This section asks which thickness of a film with (11-20) faces gives Zn2TeSe (P3m1) a minimum direct gap of 2.1 eV, within 0.1 eV. Each run is an LDA calculation in GPAW 26.7.0. The geometries were taken from an earlier relaxation carried out with PBEsol. Runs can be carried out at 4.1, 6.2, 8.3 and 10.3 Å but not in between or beyond these settings.

At 8.3 Å, the starting point, the result is 1.9 eV. Since the result is too low and the direction is not yet known, a second run at 10.3 Å is needed. It yields 1.6 eV.

That step led away from the target. Trying 4.1 Å, on the opposite side, gives 2.9 eV. The runs at 4.1 Å and 8.3 Å fall on either side of the target. A run at 6.2 Å, between the two, gives 2.1 eV. That is within the tolerance, so the search stops here.

The following table brings together each of the runs described above, kept in their original order.

| thickness (Å) | minimum direct gap (eV) |
|---|---|
| 8.3 | 1.9 |
| 10.3 | 1.6 |
| 4.1 | 2.9 |
| 6.2 | 2.1 |